Which of 12 crystals that contain niobium reaches a density of 6.6 g/cm³, within 0.1 g/cm³? Candidates are calculated one after another with LDA in SIESTA. Candidates and their mean atomic mass, known beforehand:

```
candidate           mean atomic mass (u)
TaNb3S8 (R3m)                       59.7
NbBiI (P3m1)                       142.9
TiNbO4 (I4_1/a)                     34.1
Hf2NbFeO8 (Cmm2)                    52.8
ScNbAs2 (P-6m2)                     71.9
Nb2N (CdI2 type)                    66.6
Ti2NbVS8 (Pmmm)                     41.3
TaNbMo2S8 (P-6m2)                   60.2
NbMoTe2Se2 (P3m1)                  100.3
HfNbAlC (P-3m1)                     77.6
Ba2TiNbO6 (P4/mmm)                  51.1
NbVCr2O8 (Pmmm)                     31.3
```

In earlier results for crystals that contain niobium, the mean atomic mass and the density mostly rise together. A candidate with a higher mean atomic mass is therefore expected to have a higher density.

1. Candidate one, NbMoTe2Se2, yields 7.3 g/cm³.
2. The value is too high. ScNbAs2, whose mean atomic mass is lower at 71.9 u, gives 6.6 g/cm³.

With this result inside the tolerance, this crystal is the answer. The search ends.